Selection from mercury-doped crystals for a given change in volume per atom

Goal: among 12 mercury-doped crystals, one with a change in volume per atom of 3.50 %, within 0.10 %. Candidates run one by one with PBE in Quantum ESPRESSO 7.5.

The distance to the site's neighbours of each candidate is known from earlier calculations.

| candidate | crystal structure | defect | mean distance to neighbours (Å) |
|---|---|---|---|
| LaIn5Ir | P4/mmm | Hg-doped, cell of 28 atoms | 3.34 |
| Cu3AgO2 | R-3m | Hg-doped, cell of 24 atoms | 2.69 |
| Al4AsP3 | Amm2 | Hg-doped, cell of 32 atoms | 2.58 |
| Li2AlPd | F-43m | Hg-doped, cell of 32 atoms | 2.74 |
| YAgO2 | P6_3/mmc | Hg-doped, +1.2% biaxial strain in the (0001) plane, cell of 32 atoms | 2.27 |
| In7Au4Sn | P-43m | Hg-doped, cell of 24 atoms | 2.95 |
| InAu | P4/mmm | Hg-doped, cell of 32 atoms | 3.13 |
| Al2GaN3 | Cmc2_1 | Hg-doped, cell of 24 atoms | 2.21 |
| AlGaIn2Sb4 | R3m | Hg-doped, cell of 32 atoms | 2.81 |
| Al3Ga2InSb6 | P3m1 | Hg-doped, cell of 36 atoms | 2.81 |
| GaIn2As2P | P3m1 | Hg-doped, cell of 24 atoms | 2.65 |
| AlGaIn2O6 | R3 | Hg-doped, cell of 40 atoms | 2.29 |

For mercury-doped crystals, earlier results link a larger distance to the site's neighbours mostly to a smaller change in volume per atom, which guides the next choice. First candidate: Hg-doped InAu, change in volume per atom 1.32 %. That is too low, so the next candidate has a smaller distance to the site's neighbours: Hg-doped Al4AsP3, with 2.58 Å. It gives 1.25 %. With Hg-doped Al4AsP3 the result moved away from the target. So distance to the site's neighbours is not all that counts, and the search continues. With the result below the target, we turned to Hg-doped Al2GaN3, whose distance to the site's neighbours of 2.21 Å is smaller, and found 3.56 %. This crystal lies within tolerance of the target, and the search is complete.